On the biaxial strain in the (11-20) plane required for a given electronic permittivity of SiC (wurtzite)

Calculations with LDA, performed in VASP, are used to determine the biaxial strain in the (11-20) plane at which SiC (wurtzite) attains an electronic permittivity of 7.05, to within 0.01. Relaxation of the crystal structures was carried out in advance with r2SCAN. The set of settings at which calculations were possible is limited to 0, +0.8, +1.6 and +2.4 %.

The search begins at +1.6 %, where the value obtained is 7.15.

The result exceeds the target, but one run alone does not show which way to move. A second run at +0.8 % gives 7.10.

A straight line through the preceding two runs meets the target at approximately 0.00 %. Since 0 % is the nearest setting available, the calculation is made there, giving 7.05.

Since this agrees with the target of 7.05 to within the tolerance, the search concludes after three runs.